Which of these 13 chlorine-doped crystals has a change in volume per atom of 3.02 %, within 0.20 %? We calculate the change in volume per atom one candidate at a time with r2SCAN in the unnamed plane-wave code.

We already have the distance to the site's neighbours for all candidates from earlier calculations. Here they are.

```
candidate	crystal structure	defect	mean distance to neighbours (Å)
AgPdF6	P-1	Cl-doped, cell of 48 atoms	2.25
RuS2	Pa-3	Cl-doped, cell of 48 atoms	2.45
CdHgTeS	P-4m2	Cl-doped, cell of 32 atoms	2.98
OsS2	Pa-3	Cl-doped, cell of 48 atoms	2.45
KHF2	I4/mcm	Cl-doped, cell of 32 atoms	1.67
Ba4Se3S5	P1	Cl-doped, cell of 36 atoms	2.88
Pb3TeS2	P-3m1	Cl-doped, cell of 24 atoms	3.23
CdAg2SiS4	Pmn2_1	Cl-doped, cell of 32 atoms	2.13
ZnO	wurtzite	Cl-doped, cell of 36 atoms	2.40
GaN	zinc blende	Cl-doped, cell of 32 atoms	2.47
Cu2ZnSnS4	Pmn2_1	Cl-doped, cell of 32 atoms	2.60
RbLuSO	R3m	Cl-doped, cell of 28 atoms	2.76
Mg3Pb4Se4S3	R3m	Cl-doped, cell of 42 atoms	3.02
```

For chlorine-doped crystals, earlier results point to a pattern: when the distance to the site's neighbours is larger, the change in volume per atom is mostly smaller. We choose candidates with that in mind.

The first calculation, for Cl-doped AgPdF6, gives a change in volume per atom of 1.98 %. Below the target, so a smaller distance to the site's neighbours is next: Cl-doped CdAg2SiS4 with 2.13 Å. Result: 3.01 %. This is the crystal we were after, found after two runs.